At what share of As replaced by P does AlGa4SbAs4 (Cm) reach an estimated Vickers hardness of 5.2 GPa, to within 0.1 GPa? Calculations with SevenNet-l3i5 in SevenNet 0.13.0 answer this. Only the settings 25, 50, 75 and 100 % are available for runs.

The first run, at 100 %, gives 5.4 GPa.

The first run used the setting at one end of the range, and its value came out too high. That leaves only the settings on one side, so 75 % is tried next. It gives 5.2 GPa. This is within tolerance. The answer is 75 %, where the value is 5.2 GPa, found after two runs.